Target: a minimum direct gap of 1.40 eV, within 0.05 eV, from a pool of 9 crystals of space group R3m. Each run covers one candidate, using PBEsol in the unnamed plane-wave code. Earlier calculations give the formation energy of each candidate, listed below.

| candidate | formation energy (eV/atom) |
|---|---|
| AlGa4P5 | -0.443 |
| AlGaIn2N4 | -0.411 |
| YSc3InN5 | -1.532 |
| GaBAs2 | 0.041 |
| ZnSiN2 | -0.597 |
| CaSbCN | -0.039 |
| Cu4PbP10 | -0.139 |
| ZrSnS3 | -1.019 |
| Al2Ga3P5 | -0.476 |

The choice is guided by earlier results for crystals of space group R3m: where the formation energy is higher, the minimum direct gap is mostly smaller.

First up is AlGaIn2N4: 0.49 eV. Since the result falls short, the next pick has a lower formation energy: ZrSnS3 at -1.019 eV/atom, yielding 1.39 eV. The search is therefore over: this crystal meets 1.40 eV.